### Tuning the mean nearest-neighbour distance of MoTeSe (single layer) by strain along the line at right angles to a shortest lattice vector under uniaxial stress

MoTeSe (single layer), mean nearest-neighbour distance. Want 2.6011 Å, within 0.0006 Å. Will scan strain along the line at right angles to a shortest lattice vector under uniaxial stress. PBE calculations in VASP. The available settings are -1.2, 0, +1.2 and +2.4 %. Nothing in between can be run.

Run 1, at 0 %, gives 2.6058 Å.

-1.2 % is next, because stretching a crystal usually moves its atoms apart and the value so far is too high. It gives 2.6012 Å. That is within the tolerance. We stop here.